We search for the biaxial strain in the (110) plane at which the band gap of La2Ti2O7 (Fd-3m) reaches 2.70 eV within 0.01 eV, computing each run with LDA in Quantum ESPRESSO. The structures come from a prior relaxation with r2SCAN. The setup permits runs at 0, +1, +2 and +3 %. No intermediate or further settings enter the calculation.

We begin with a run at 0 %. It gives 2.83 eV. An extreme setting opens the search, and its result exceeds the target. The remaining candidates therefore all lie on one side. The protocol now runs +1 % and records 2.76 eV. A straight line through the last two runs reaches the target at about +1.9 %. The nearest available setting is +2 %, and it gives 2.70 eV. This is close enough to the target of 2.70 eV, and the protocol ends after three runs.